Goal: a change in volume per atom of -0.48 %, within 0.08 %, among 9 point defects in crystals that contain hafnium. The change in volume per atom comes from PBE+D3(BJ) calculations in VASP, one candidate at a time. For each candidate, the table below lists the distance to the site's neighbours from earlier calculations.

| candidate | crystal structure | defect | mean distance to neighbours (Å) |
|---|---|---|---|
| HfReSe2S2 | P-6m2 | Br-doped, cell of 24 atoms | 2.7195 |
| Hf4TeSe7 | Pm | 14.3% Bi | 3.0476 |
| ZrHfBr3Cl3 | P31m | 11.1% Se | 2.5538 |
| Hf2TeSe2S | P3m1 | Cl-doped, +1.2% biaxial strain in the (0001) plane, cell of 24 atoms | 2.6959 |
| ZrHfSe2S2 | P3m1 | Cl-doped, cell of 24 atoms | 2.6700 |
| HfTi4Se10 | P-3m1 | Ta-doped, cell of 45 atoms | 2.5853 |
| HfMoS4 | P-6m2 | 6.25% Bi | 2.8889 |
| Hf3Se2S4 | P-3m1 | P-doped, cell of 36 atoms | 2.5579 |
| HfSn3S8 | P2/m | 12.5% As | 2.7850 |

The choice is guided by earlier results for point defects in crystals that contain hafnium. In these, crystals with a larger distance to the site's neighbours mostly also have a larger change in volume per atom. Br-doped HfReSe2S2 is calculated first and gives 1.75 %. Too high, so I pick P-doped Hf3Se2S4, whose distance to the site's neighbours is smaller at 2.5579 Å. Its result is -1.43 %. The last two results, on a straight line, call for a distance to the site's neighbours near 2.6062 Å. Ta-doped HfTi4Se10 comes closest with 2.5853 Å and gives 0.20 %. Summary after three runs: the search found no crystal. With -0.48 % as the target, the search rule and the results in hand place the wanted distance to the site's neighbours between 2.5579 Å and 2.5853 Å, and no remaining candidate has a value there. The closest result was 0.20 %, for Ta-doped HfTi4Se10.